# Search over biaxial strain in the (0001) plane for the target maximum zone-centre phonon frequency without LO shift of AlH3 (R-3c)

Runs with MACE-MPA-0 in MACE 0.3.16 determine at which biaxial strain in the (0001) plane the maximum zone-centre phonon frequency without LO shift of AlH3 (R-3c) equals 1945.31 cm⁻¹, within 0.50 cm⁻¹. For this question, the workflow performs runs at -2.4, -1.6, -0.8 and 0 % and at no intermediate setting.

At -1.6 %, the first calculation yields 1948.87 cm⁻¹. Too high, and with only one run the right direction is unclear, so we probe -0.8 %, which returns 1945.43 cm⁻¹. The result matches the target of 1945.31 cm⁻¹ within the tolerance, and the search stops after two runs.